There are 8 crystals that contain tantalum to choose from. The aim is a transverse speed of sound of 2.66 km/s, within 0.03 km/s. Candidates are calculated one after the other with HISS in the unnamed plane-wave code. For each candidate, the volume per atom has already been calculated. We collect these values here.

| candidate | volume per atom (Å³) |
|---|---|
| TaNb5 (F-43m) | 18.377 |
| TaV3C4 (Pm-3m) | 9.256 |
| HfTa2SiC4 (P3m1) | 13.357 |
| Ta5Nb (R-3m) | 18.441 |
| TaNb (R-3m) | 18.342 |
| TaPd (R-3m) | 16.288 |
| TaW2Mo (Heusler) | 16.066 |
| ZrTa2SiC4 (P3m1) | 13.453 |

Among crystals that contain tantalum, a larger volume per atom mostly goes with a lower transverse speed of sound. We use this to guide the search.

First, HfTa2SiC4 is calculated. Its transverse speed of sound is 2.82 km/s.

The result lies above the target. We therefore turn to a crystal with a larger volume per atom: ZrTa2SiC4, at 13.453 Å³. Its value is 2.94 km/s.

Against expectation, ZrTa2SiC4 moved away from the target. The volume per atom is a useful guide, but not a complete one. We proceed. Since the value was too high, the next candidate needed a larger volume per atom. TaW2Mo, at 16.066 Å³, was run and gave 2.66 km/s.

With this result the target is met. The search ends here.